Which of 14 crystals that contain aluminium has a maximum zone-centre phonon frequency without LO shift of 858.82 cm⁻¹, within 20.00 cm⁻¹? Candidates are calculated one at a time with BEEF-vdW in VASP.

For each candidate, the volume per atom is already known from earlier calculations and is shown in the table.

```json
[
  {"candidate": "Mg2Al2Te2S3", "structure": "P-3m1", "volume per atom (Å³)": 25.3},
  {"candidate": "AlGaIn2As4", "structure": "P-4m2", "volume per atom (Å³)": 27.0},
  {"candidate": "AlGaIn2S4", "structure": "I-42m", "volume per atom (Å³)": 24.6},
  {"candidate": "Ca2NbAlO6", "structure": "Fm-3m", "volume per atom (Å³)": 11.6},
  {"candidate": "AlGaIr2", "structure": "P4/mmm", "volume per atom (Å³)": 14.1},
  {"candidate": "Y3AlO", "structure": "Pm-3m", "volume per atom (Å³)": 21.3},
  {"candidate": "NbAl5Ni4", "structure": "P4/mmm", "volume per atom (Å³)": 13.1},
  {"candidate": "Mg2NbAlO6", "structure": "Fm-3m", "volume per atom (Å³)": 11.1},
  {"candidate": "AlGaIn2Sb4", "structure": "P-4m2", "volume per atom (Å³)": 33.9},
  {"candidate": "NbAlPb2O6", "structure": "Fm-3m", "volume per atom (Å³)": 12.5},
  {"candidate": "TiNbAlW", "structure": "P4mm", "volume per atom (Å³)": 16.6},
  {"candidate": "Mg2AlAgSe4", "structure": "I-42m", "volume per atom (Å³)": 26.5},
  {"candidate": "AlGaIn2P4", "structure": "P-4m2", "volume per atom (Å³)": 23.6},
  {"candidate": "TiAl3", "structure": "Cu3Au type", "volume per atom (Å³)": 15.7}
]
```

The choice was guided by earlier results for crystals that contain aluminium, in which a larger volume per atom mostly comes with a lower maximum zone-centre phonon frequency without LO shift.

1. TiAl3 is calculated first. Its maximum zone-centre phonon frequency without LO shift is 352.77 cm⁻¹.
2. Because the result is too low, Mg2NbAlO6 is calculated next, as its volume per atom of 11.1 Å³ is smaller. It gives 923.86 cm⁻¹.
3. A straight line through the last two results puts the target at a volume per atom of about 11.6 Å³. Of the crystals left, Ca2NbAlO6 comes nearest, at 11.6 Å³, and gives 859.45 cm⁻¹.

This is the crystal being searched for, and the search ends after three runs.